Target: an electron affinity of 4.31 eV, within 0.06 eV. Candidates: 12 films that contain indium. Method: PBE in CP2K, one crystal per run. The structures used here were first relaxed with r2SCAN. The tabulated values were then calculated on those fixed structures.

From earlier calculations, the band gap of each candidate is already known:

```
candidate          crystal structure    film  band gap (eV)
ScAlIn2N4(010)                    Cm   3.4 Å          1.762
In2AsP(11-20)                    R3m   4.2 Å          1.743
InAgS2(110)                    I-42d   8.4 Å          1.300
GaIn3Te4(100)                  I-42m  12.4 Å          0.291
InAgSe2(110)                   I-42d   8.6 Å          1.153
AlGa2InSb4(11-20)                R3m   4.4 Å          1.161
AlIn2SbAs2(11-20)               P3m1   8.6 Å          0.989
YGaIn2N4(010)                     Cm   7.1 Å          0.949
GaIn4P5(11-20)                   R3m   6.1 Å          0.697
ScInN2(010)                     Pmmn   6.9 Å          1.274
AlGaIn3Sb5(11-20)                R3m   6.8 Å          0.222
AlIn2As3(100)                  I-4m2   4.2 Å          1.616
```

We rely on a trend seen earlier for films that contain indium: where the band gap is larger, the electron affinity is mostly smaller. This helps decide which candidate comes next. First up is GaIn3Te4(100), with a calculated electron affinity of 4.63 eV. That is above the target, so the next candidate should have a larger band gap: GaIn4P5(11-20), whose band gap is 0.697 eV. It gives 4.58 eV. Too high. We move to a crystal with a larger band gap, namely YGaIn2N4(010) (0.949 eV), which gives 3.52 eV. Where this leaves us: the wanted crystal should have a band gap no lower than 0.697 eV and no higher than 0.949 eV. No candidate left untried meets that condition, so the search is closed after three runs. The best result was 4.58 eV, obtained for GaIn4P5(11-20).